We determine the strain along [001] under uniaxial stress for which the volume per atom of AlInAsP (Pmm2) equals 23.988 Å³ within 0.006 Å³, and we do so by running PBEsol calculations in VASP. The calculations are possible at -0.5, 0, +0.5 and +1 % and at no other setting.

We start at 0 % and obtain 24.025 Å³.
So far the result is too high. We know that stretching a crystal usually gives it more volume. This points to −0.5 %, which yields 23.988 Å³.
Since the value is within the tolerance, the search ends.